Using G0W0@PBE in VASP, we calculate the minimum direct gap of 11 crystals of space group Pm one after another until one reaches 1.2 eV within 0.1 eV. All crystal structures are relaxed beforehand with PBEsol. The table collects the mean atomic mass of the candidates, which we know before starting.

```
candidate   mean atomic mass (u)
BaTiO3                      46.6
Ga2In2AsP3                  67.1
MgScGaSnN4                  39.2
Al2In2AsP3                  56.4
Be3CdO4                     25.4
HfSi2GeO8                   36.3
YAl2GaN4                    33.6
WSiO5                       41.7
ScAlIn2N4                   44.7
ScAl3O6                     22.2
YAlIn2N4                    50.2
```

In earlier results for crystals of space group Pm, the minimum direct gap is mostly smaller where the mean atomic mass is higher. This guides which candidate we examine next. A first calculation for ScAlIn2N4 gives 1.7 eV. To bring the value down, we select YAlIn2N4, whose mean atomic mass of 50.2 u is higher, and obtain 1.3 eV. With this result, the search finds the crystal that matches the target of 1.2 eV.